**On the choice of biaxial strain in the (10-10) plane that gives Si7Ge9 (P3m1) a desired volume per atom**

The question here is at which biaxial strain in the (10-10) plane the volume per atom of Si7Ge9 (P3m1) reaches 22.21 Å³, within 0.02 Å³, and calculations with MACE-MPA-0 in MACE 0.3.16 are used to answer it. It should be kept in mind that the available settings are restricted to 0, +0.5, +1 and +1.5 %, and no calculation can be performed between or beyond them.

The first run, at 0 %, gives 22.06 Å³.

It is known that stretching a crystal usually gives it more volume. With the current value too low, this fixes the side on which the search must continue, and the run with +0.5 % returned 22.21 Å³. This lies within the tolerance, and the search ends here.